Using GPAW with r2SCAN, a series of runs is made to locate the strain along a shortest lattice vector under uniaxial stress at which the ionisation energy of GeSe (single layer) matches 4.38 eV to within 0.01 eV. Note on method: the structures were relaxed with PBEsol ahead of, and independently of, the calculations reported here. It should be borne in mind that the workflow permits runs at 0, +0.75, +1.5 and +2.25 % alone.

The search begins at 0 %, where the value is 4.31 eV. Next is +0.75 %, which gives 4.38 eV. It was chosen because the first run, at an extreme of the range, gave a value below the target, so only one side of the range was left to search. The result is within tolerance, which concludes the search.